The task is to find a biaxial strain in the (001) plane for Mn2FeO3 (P2/m). At that biaxial strain in the (001) plane, the volume per atom should be 10.286 Å³, within 0.010 Å³. Calculations with PBE in VASP 6.6.1 answer this. The settings at which a calculation may be performed are restricted to -2.25, -1.5, -0.75 and 0 %.

The first run is at -0.75 %. It gives 10.461 Å³.

So far the result was too high. It is known that stretching a crystal usually gives it more volume. That pointed to -2.25 % as the next setting. The run gave 10.292 Å³.

This result is within the tolerance. In total the search used two runs.